Which of 9 crystals that contain oxygen has a minimum direct gap of 4.17 eV, within 0.09 eV? The minimum direct gap is calculated with LDA in CP2K 2026.2, one candidate at a time. Geometries come from a prior relaxation with r2SCAN. The known mean atomic masses of the candidates are listed below.

| candidate | mean atomic mass (u) |
|---|---|
| TiGeO3 (Amm2) | 33.70 |
| InGaZnO4 (R3m) | 44.85 |
| Ag2O3 (Fdd2) | 52.75 |
| RbCaCO3F (P-6m2) | 29.22 |
| Sc3Zn2AlO8 (R-3m) | 30.04 |
| Y2VPO8 (I-4m2) | 32.31 |
| ScInO3 (R-3) | 41.55 |
| RbCdCO3F (P-6m2) | 39.55 |
| ZrTiO4 (Pmmm) | 33.85 |

For crystals that contain oxygen, earlier results show that the minimum direct gap is mostly smaller when the mean atomic mass is higher, so the next candidate is chosen with that in mind.

First up is Sc3Zn2AlO8, with a result of 3.13 eV.

The result is too low. Next is RbCaCO3F, whose mean atomic mass is lower at 29.22 u, and it gives 4.13 eV.

This crystal is the one that was looked for, so the search ends here.